In this exercise, we search 10 crystals of space group I-4 for one with a maximum zone-centre phonon frequency without LO shift of 898.4 cm⁻¹, to within 3.0 cm⁻¹. Each candidate is calculated separately with rigid-ion Morse in LAMMPS 22 Jul 2025. The following table shows the mean nearest-neighbour distance for all candidates, known from earlier calculations.

| candidate | mean nearest-neighbour distance (Å) |
|---|---|
| Zr2GeSnO8 | 1.91 |
| BaCaTiSnO6 | 2.12 |
| MgZn4O5 | 1.97 |
| ZrTiSn2O8 | 1.94 |
| Mg4SiGeO8 | 1.75 |
| TiSiO4 | 1.64 |
| Zn4SiGeO8 | 1.75 |
| SiGeSn2O8 | 1.75 |
| Mg4SiSnO8 | 1.81 |
| Zr2TiSiO8 | 1.80 |

To choose the next candidate, we use a trend seen in earlier results for crystals of space group I-4: those with a larger mean nearest-neighbour distance mostly have a lower maximum zone-centre phonon frequency without LO shift.

1. The first candidate is Mg4SiSnO8, and its maximum zone-centre phonon frequency without LO shift comes out as 839.0 cm⁻¹.
2. The value is too low, so we choose Zn4SiGeO8, which has a smaller mean nearest-neighbour distance of 1.75 Å. The calculation gives 896.9 cm⁻¹.

This lies within the tolerance of the target, so we have found our crystal.